Finding the pressure that gives Zn3AlInO6 (R3m) a target density

At what pressure does Zn3AlInO6 (R3m) reach a density of 5.819 g/cm³, to within 0.020 g/cm³? To find out, we run PBEsol calculations in VASP at several settings. The settings available for a run are 0, 3, 6 and 9 GPa, and nothing in between.

Running at 0 GPa first, we obtain 5.500 g/cm³. Running 6 GPa next gives 5.719 g/cm³. This setting was chosen because the value was too low and pressure raises the density. A linear estimate from the last two runs suggests 8.7 GPa. The nearest setting on offer is 9 GPa, and it gives 5.824 g/cm³. That is close enough to 5.819 g/cm³, and the search ends after three runs.